Out of 11 films that contain oxygen, I looked for one with an electron affinity of 1.5 eV, within 0.1 eV. Each candidate was calculated in turn using PBEsol in CP2K 2026.2. All structures had first been relaxed with r2SCAN, and these relaxed structures were then used for the calculations. Values of the band gap from earlier calculations are available for all the candidates and are listed in the table.

| candidate | crystal structure | film | band gap (eV) |
|---|---|---|---|
| NbAlO4(001) | C2/m | 18.5 Å | 3.172 |
| PdAs2O6(11-20) | P-31m | 4.9 Å | 1.494 |
| In2O3(100) | C2/m | 11.6 Å | 0.667 |
| Zn2CdO3(110) | I4/mmm | 4.5 Å | 0.343 |
| CaMoO4(001) | I4_1/a | 8.5 Å | 3.317 |
| TaCrO4(110) | I4_1md | 7.0 Å | 0.836 |
| LaCuSeO(100) | P4/nmm | 4.0 Å | 1.147 |
| MgTaNbO6(100) | P-42_1m | 4.7 Å | 3.113 |
| Li2MgZrO4(100) | I-4m2 | 4.2 Å | 4.052 |
| BaMgC2O6(11-20) | R-3m | 10.1 Å | 3.795 |
| GeSnO4(100) | I-4m2 | 7.8 Å | 1.494 |

The choice of candidates was guided by earlier results for films that contain oxygen, in which a larger band gap is mostly accompanied by a smaller electron affinity.

For the first candidate, In2O3(100), the electron affinity is 5.8 eV. The value is above the target, so the next candidate has a larger band gap. This is BaMgC2O6(11-20) (3.795 eV), which gives 2.8 eV. Since the result is too high, I moved to Li2MgZrO4(100), whose band gap is larger at 4.052 eV, and this gives 1.5 eV. This lies close enough to the target of 1.5 eV, so the search ended with this crystal after three runs.